Target: an effective electron mass of 0.45 mₑ within 0.01 mₑ. Candidates: 13 crystals with the rock-salt structure. Calculations: PBE, FLEUR MaX-R8.1, one at a time. Before these calculations, the structures had been relaxed with PBEsol. Values of band gap from earlier calculations are as follows.

| candidate | band gap (eV) |
|---|---|
| CaO | 3.642 |
| RbCl | 5.056 |
| CsI | 4.043 |
| NaI | 3.733 |
| NaH | 3.803 |
| MgS | 2.817 |
| CaS | 2.293 |
| KF | 6.287 |
| PbS | 0.303 |
| CaTe | 1.429 |
| SrTe | 1.666 |
| CsCl | 5.050 |
| SrS | 2.442 |

For crystals with the rock-salt structure, earlier results indicate that band gap and effective electron mass mostly rise together: a larger band gap usually means a larger effective electron mass. The next candidate is picked on this basis.

First candidate: SrTe, with an effective electron mass of 0.34 mₑ.

Too low. Next candidate, larger in band gap: CaO (3.642 eV), with 0.56 mₑ.

A straight line through the last two results puts the target at a band gap of about 2.654 eV. Nearest among those left: MgS (2.817 eV), which gives 0.35 mₑ.

The search stops here with no crystal found for the target of 0.45 mₑ. By the rule of the search and the results so far, the band gap must lie between 2.817 eV and 3.642 eV, but every untried candidate lies outside this range. The closest result was that of MgS, 0.35 mₑ. Total: three runs.